## A search over the share of Ga replaced by Al for a chosen band gap of Ga3In3AsP5 (Cm)

We determine, through calculations with LDA in SIESTA, the share of Ga replaced by Al at which the band gap of Ga3In3AsP5 (Cm) equals 0.97 eV within 0.04 eV. The calculations start from structures that had already been relaxed with PBE. Because the runs could be performed only at 0, 33.3, 66.7, 83.3 and 100 %, the search for the wanted value is restricted to these settings.

We begin at 66.7 %, which yields 0.86 eV.

Since the value is too low and one point gives no direction, we try 83.3 % next, which yields 1.04 eV. No setting reached the target. The neighbouring settings 66.7 % and 83.3 % bracket 0.97 eV, but neither result falls within the tolerance. The closer of the two is 83.3 %, at 1.04 eV, and a straight line between the two results reaches the target at about 77 %.